A search among crystals of three elements for a given c-axis lattice thermal conductivity at 300 K

The goal was to identify which of 13 crystals of three elements has a c-axis lattice thermal conductivity at 300 K of 8 W/(m K) to within 1 W/(m K). For this purpose, the c-axis lattice thermal conductivity at 300 K was calculated with PET-OMat-S in UPET, one candidate after another.

The table below lists the transverse speed of sound of each candidate, as known from earlier calculations.

| candidate | structure | transverse speed of sound (km/s) |
|---|---|---|
| Al4AsP3 | P3m1 | 4.09 |
| Mg2SeS | P3m1 | 2.48 |
| Na6SeS2 | I4/mmm | 2.63 |
| Al2CO | P-4m2 | 5.83 |
| NaInS2 | R-3m | 2.65 |
| GaIn2Bi3 | I-4m2 | 1.49 |
| InAlN2 | R-3m | 4.24 |
| HgCdTe2 | P-4m2 | 1.45 |
| LiScS2 | R-3m | 3.59 |
| Al3Sb2As | I-4m2 | 2.81 |
| Ca2PBr | R-3m | 2.68 |
| ZnBeS2 | P-4m2 | 3.69 |
| LiTaO3 | R3c | 3.43 |

Earlier results for crystals of three elements show that those with a higher transverse speed of sound mostly also have a higher c-axis lattice thermal conductivity at 300 K, and this trend guided the choice among the candidates. The initial calculation, for LiScS2, gives 2 W/(m K). As the value lies below the target, the search continued with InAlN2, which has a higher transverse speed of sound of 4.24 km/s and gives 8 W/(m K). This candidate is accordingly the crystal in question, which brought the search to an end.